This section finds the pressure giving Sc2GaInO6 (P-6m2) a lattice parameter c of 11.7007 Å, within 0.0080 Å, using PBEsol calculations in Quantum ESPRESSO. Runs exist for 0, 1.5, 3 and 6 GPa only. Other settings are not covered.

A first calculation at 3 GPa gives 11.7800 Å.

The current value is too high. Since pressure usually shortens the lattice parameters, the next setting is 6 GPa, which gives 11.7006 Å. This is within the tolerance, and the search ends.